### Matching a prescribed Young's modulus within a set of crystals that contain tin

Aim: a crystal among 11 crystals that contain tin with a Young's modulus of 75.1 GPa, within 10.0 GPa. Method: LDA in CP2K, one candidate at a time. For each candidate the formation energy is available from earlier calculations and is listed here.

```
candidate,formation energy (eV/atom)
TiSnSe4 (P3m1),-0.70
MgSnN2 (R3m),-0.47
SiGe4Sn3 (P-43m),0.06
Ge5SnC6 (P31m),0.48
SnC (wurtzite),0.83
ZnSnSb2 (I-42d),-0.03
Si6SnC (Pm),0.18
CsSnAs (P6_3mc),-0.40
Zr2TiSnS8 (P2/m),-1.35
La2SnPbO6 (R-3),-2.57
Si3SnC4 (P-43m),0.10
```

For crystals that contain tin, earlier results show the formation energy and the Young's modulus mostly rising together: a higher formation energy, a higher Young's modulus. I choose the candidates with this in mind.

Run 1: CsSnAs, with a Young's modulus of 45.6 GPa. Since the result falls short of the target, I choose ZnSnSb2, with a higher formation energy of −0.03 eV/atom. It yields 68.5 GPa. This crystal is the one I was looking for, so the search ends here.